Among 9 crystals that contain fluorine, the one with a Grüneisen parameter of 1.79 is to be found, to within 0.02. The candidates are calculated one at a time in VASP with r2SCAN. The shear modulus of each candidate is known from earlier calculations and is listed in the following table.

```
candidate  structure  shear modulus (GPa)
CaPb3F8        Pm-3m                 28.5
CdF2        fluorite                 35.1
CaCd3F8        Pm-3m                 37.0
PbF2        fluorite                 24.8
Ca3CdF8        Pm-3m                 41.9
Ca3PbF8        Pm-3m                 37.5
CaCdF4        P4/mmm                 39.2
CaPbF4        P4/mmm                 32.9
CaF2            Pnma                 36.4
```

The choice of candidates can be guided by earlier results for crystals that contain fluorine. In those, the Grüneisen parameter was mostly smaller when the shear modulus was higher.

The calculation is first made for CdF2, giving 1.94. This result is too high, so a crystal with a higher shear modulus is chosen next: Ca3PbF8, whose shear modulus is 37.5 GPa. It gives 1.79. The target, 1.79, is met within the tolerance, so the search ends with this crystal after two runs.